### Target strain normal to the plane of PdPt3Si3Ge (Pm) and the corresponding biaxial strain in the (010) plane

The aim is to establish, by PET-OMAD-S calculations in UPET, the biaxial strain in the (010) plane at which the strain normal to the plane of PdPt3Si3Ge (Pm) equals −4.287 % to within 0.400 %. Calculations can only be run at the following settings: -3, -1.5, +1.5 and +3 %.

At +1.5 % the result is −2.020 %.

The value so far is too high. Since a crystal that is stretched in a plane usually gets thinner across it, the next setting is +3 %, on the side this indicates. It gives −4.119 %. The value falls within tolerance, which concludes the search after two runs.